This search looks for the share of Si replaced by Ga at which the lattice parameter a of Si (P6_3/mmc) comes to 3.8278 Å, within 0.0004 Å, using PBEsol in GPAW 26.7.0. Only the settings 0, 2.78, 6.25 and 25 % are available for runs.

The first run, at 6.25 %, gives 3.8272 Å. This is too low, and one run does not show which way to move, so the second run goes to 0 %. It gives 3.8298 Å. The next run goes to 2.78 %, inside the interval from 0 % to 6.25 % that contains the target. It returns 3.8290 Å. Between 2.78 % and 6.25 % there is no further setting, and the target of 3.8278 Å sits between their results. Neither is within the tolerance. The search reports 6.25 % as the closest, at 3.8272 Å, and estimates by a straight line that the target lies near 5.1 %.